### Search for the share of Hf replaced by Zr that gives Hf2S (P6_3/mmc) a target volume per atom

Target: a volume per atom of 19.28 Å³ for Hf2S (P6_3/mmc), within 0.05 Å³, reached by adjusting the share of Hf replaced by Zr. Each run is a PBEsol calculation in VASP 6.6.1. Only the settings 0, 37.5, 50, 87.5 and 100 % can be used for runs.

At 87.5 %, the first result is 19.63 Å³.

This lies above the target. For a second point, the run at 37.5 % gives 19.15 Å³.

The last two runs, joined by a straight line, point to about 51 %. At 50 %, the nearest available, 19.27 Å³ is obtained.

The target is reached within the tolerance, and the search is stopped.